Using PBEsol in Quantum ESPRESSO, I searched for the strain along [110] under uniaxial stress at which ScInN2 (P4/mmm) has a minimum optical phonon frequency of 134 cm⁻¹, within 3 cm⁻¹. Only the settings -3, -2, -1 and 0 % are open to calculation here.

A first calculation at 0 % gives 150 cm⁻¹. My first run used a setting at one end of the range, and its value came out too high. That leaves only the settings on one side, so I ran -1 % next. It gives 146 cm⁻¹. That was the right direction, but not far enough. The next run, at -2 %, gives 140 cm⁻¹. A straight line through the two latest runs points to about -3.0 %. The nearest available setting is -3 %, where I obtained 126 cm⁻¹. Between the adjacent settings -3 % and -2 %, the results bracket 134 cm⁻¹, but both miss it by more than the tolerance. The closest is -2 %, which gives 140 cm⁻¹. Interpolating linearly, I would expect 134 cm⁻¹ at about -2.4 %.